Among 8 films with (100) faces, one with an ionisation energy of 6.399 eV (tolerance 0.060 eV) is wanted. Candidates are calculated singly with PBEsol in Quantum ESPRESSO. The band gap of each candidate is known from earlier calculations:

```
candidate        crystal structure             film  band gap (eV)
BaIF(100)                   P4/nmm            4.6 Å            4.1
Si2Sn(100)                I4_1/amd  4.1 Å, H-capped            1.2
CsHF2(100)                  I4/mcm           15.3 Å            6.4
Si5C(100)                     Imm2            3.5 Å            0.8
InCd2CuS4(100)               I-42m            5.6 Å            1.1
Sc2O3(100)                    C2/m            5.6 Å            3.8
Ga3In2As4P(100)              I-4m2            8.2 Å            0.9
GaIn2P3(100)                  Imm2            6.1 Å            0.5
```

For films with (100) faces, earlier results link a larger band gap to a higher ionisation energy in most cases. This trend guides which candidate is tried next.

First, InCd2CuS4(100) is calculated, giving an ionisation energy of 4.991 eV. Too low. The next candidate, BaIF(100), has a larger band gap of 4.1 eV and gives 6.418 eV. This crystal meets the target of 6.399 eV within tolerance, so the search stops.